Screening of films with (110) faces for a target electron affinity

Which of 12 films with (110) faces has an electron affinity of 3.496 eV, within 0.100 eV, is determined by calculating the electron affinity for one candidate at a time with PBEsol in VASP. For each candidate, the band gap has been obtained in earlier calculations. The values are as follows.

| candidate | crystal structure | film | band gap (eV) |
|---|---|---|---|
| BP(110) | zinc blende | 8.0 Å | 0.5 |
| NaAgCl2(110) | P4/mmm | 8.3 Å | 1.4 |
| InAgSe2(110) | I-42d | 10.7 Å | 0.9 |
| Sr2InPO6(110) | Fm-3m | 8.2 Å | 0.2 |
| RbInS2(110) | I-42d | 10.4 Å | 2.1 |
| CsTlICl(110) | P4mm | 10.2 Å | 2.7 |
| CdO(110) | zinc blende | 5.4 Å | 0.8 |
| Cd2Ge2As3N(110) | – | 8 Å, N at the surface | 0.5 |
| Cs2NiO2(110) | I4/mmm | 6.2 Å | 1.1 |
| Sn(110) | diamond | 4.6 Å, H-capped | 1.3 |
| CuSi2N3(110) | Cmc2_1 | 14.2 Å | 2.2 |
| Li2SiO3(110) | Cmc2_1 | 9.3 Å | 4.4 |

Earlier results for films with (110) faces show that those with a larger band gap mostly have a smaller electron affinity. For films with (110) faces, this is used to guide the choice. The first candidate is CsTlICl(110), with a calculated electron affinity of 2.151 eV. A smaller band gap is sought because the last value is too low. The candidate Sn(110) (1.3 eV) is taken and gives 3.557 eV. This is the crystal that was looked for. The search is concluded after two runs.